## Target minimum direct gap: a search among crystals with the zinc-blende structure

Search over 9 crystals with the zinc-blende structure. Target minimum direct gap: 0.50 eV within 0.10 eV. Each candidate is a separate PBE+D3 calculation in GPAW. Relaxation of the structures preceded these runs and used PBEsol.

Known mean atomic mass of each candidate:

```
candidate	mean atomic mass (u)
BeSe	44
GaAs	72
SnC	65
CdTe	120
MgSe	52
BeTe	68
SiC	20
ZnSe	72
AlAs	51
```

Earlier results for crystals with the zinc-blende structure show a trend. Those with a higher mean atomic mass mostly have a smaller minimum direct gap. This guides the choice of the next candidate.

MgSe is calculated first. It gives 2.56 eV.

The result is above the target. GaAs has a higher mean atomic mass (72 u) and is tried next. It gives 0.53 eV.

This is the crystal that was looked for. The search ends here.